### Searching films that contain iron for a chosen maximum atomic spin moment

One by one, 12 films that contain iron can be calculated with PBE in the unnamed code. The question is which of them has a maximum atomic spin moment of 2.49 μB, within 0.03 μB.

Earlier calculations supply one number per candidate, the density of states near the Fermi level:

| candidate | crystal structure | film | DOS within 0.2 eV of the Fermi level (states/eV per atom) |
|---|---|---|---|
| FeCo3B2(110) | Fmm2 | 5.5 Å | 0.9 |
| Fe6CoCu(010) | – | 8 Å, Cu at the surface | 0.9 |
| Fe2CoNi(100) | Imm2 | 6.2 Å | 0.9 |
| Mn3Ga2Fe3(111) | – | 8 Å, Mn at the surface | 1.0 |
| Fe2NiRu(110) | P4/mmm | 8.4 Å | 1.4 |
| Fe3Co2Ni(11-20) | P-3m1 | 8.0 Å | 0.9 |
| Fe3Ni4(001) | C2/m | 17.4 Å | 1.0 |
| Ti2Fe3Co5(110) | – | 10 Å, Ti at the surface | 0.8 |
| Fe3Co(010) | Cmmm | 4.0 Å | 1.0 |
| MnFeCo5(100) | – | 8 Å, Mn at the surface | 1.1 |
| MnFeGe2(001) | P2_1 | 14.1 Å | 0.6 |
| FeMoAs2(100) | Pmn2_1 | 5.0 Å | 0.6 |

Within films that contain iron, earlier results link a higher density of states near the Fermi level to a larger maximum atomic spin moment in most cases. That link steers the choice.

For Fe3Co(010), the first candidate, the result is 2.74 μB.

The result is too high. Aiming lower, we pick a candidate with a lower density of states near the Fermi level, namely FeCo3B2(110) with 0.9 states/eV per atom, and obtain 2.52 μB.

That is close enough to the target to end the search, after two runs, with this crystal.